# Finding the biaxial strain in the (0001) plane that gives GaInSb2 (P3m1) its target maximum zone-centre phonon frequency without LO shift

This memo tracks a search: for GaInSb2 (P3m1), what biaxial strain in the (0001) plane brings the maximum zone-centre phonon frequency without LO shift to 207.22 cm⁻¹ within 0.40 cm⁻¹? Each run uses PBEsol in GPAW 26.7.0. We can run the calculations at -1, 0, +1 and +2 % and at no other settings.

Our first run is at +2 %. It comes out at 197.90 cm⁻¹. The starting run used an end-of-range setting, and the result undershot. Only one side is left to try, so +1 % comes next, with a result of 206.28 cm⁻¹.

Still short of the target after a step in the right direction, we continue to 0 %, which gives 207.22 cm⁻¹. Close enough to the target of 207.22 cm⁻¹, so we are done after three runs.